# Control of the density of states near the Fermi level of Al2CoRu (P4/mmm) by way of the thickness of a film with (110) faces

At which thickness of a film with (110) faces does the density of states near the Fermi level of Al2CoRu (P4/mmm) reach 1.08 states/eV per atom, within 0.03 states/eV per atom? Calculations with PBE in VASP 6.6.1 are used to find out. Relaxation of the structures was done separately, with PBEsol, before the present calculations. Runs can be performed at 4.1, 6.2, 8.2 and 10.3 Å and at no other settings.

A first calculation at 8.2 Å yields 0.93 states/eV per atom. A second point is needed, as the first is too low and says nothing about the trend. At 4.1 Å the value is 1.43 states/eV per atom. Between 4.1 Å and 8.2 Å the value crosses the target. A run at 6.2 Å, within that interval, gives 1.06 states/eV per atom. This is within the tolerance, and the search ends.

The following table summarises each run in turn, from first to last.

```
thickness (Å),DOS within 0.2 eV of the Fermi level (states/eV per atom)
8.2,0.93
4.1,1.43
6.2,1.06
```